**Finding the biaxial strain in the (001) plane that gives Ni4Hg3Sn3 (P2/m) a target in-plane stress**

The question here is at which biaxial strain in the (001) plane the in-plane stress of Ni4Hg3Sn3 (P2/m) reaches 1.863 GPa, within 0.200 GPa, and we answer it with PBE calculations in VASP 6.6.1. Runs are only possible at the following settings: -1.5, -0.75, +0.75 and +1.5 %.

A first run at -1.5 % comes out at -1.821 GPa. Our current value is too low. Physics points the way here: more stretching needs more tensile stress. Following that, we moved to -0.75 % and obtained -0.934 GPa. A straight line through the last two runs reaches the target at about +1.61 %. The nearest available setting is +1.5 %, and it gives 1.802 GPa. The result is within the tolerance, which completes the search after three runs.